**Finding the share of Br replaced by Cl at which BiSBr (Pnma) reaches a target density**

Which share of Br replaced by Cl gives BiSBr (Pnma) a density of 6.449 g/cm³, to within 0.030 g/cm³? This is determined by calculations with PET-MAD-S 1.6+D3(BJ) in UPET. Calculations are limited to 0, 25, 50, 75 and 100 %.

A first calculation at 75 % yields 6.073 g/cm³. This is under the target. A second point is needed to see which way to move, so the next run is at 100 %: 5.943 g/cm³.

A linear estimate from the last two runs puts the target near 3 %. The next run is at 0 %, the closest setting available, and gives 6.462 g/cm³. That meets the target of 6.449 g/cm³. Search complete.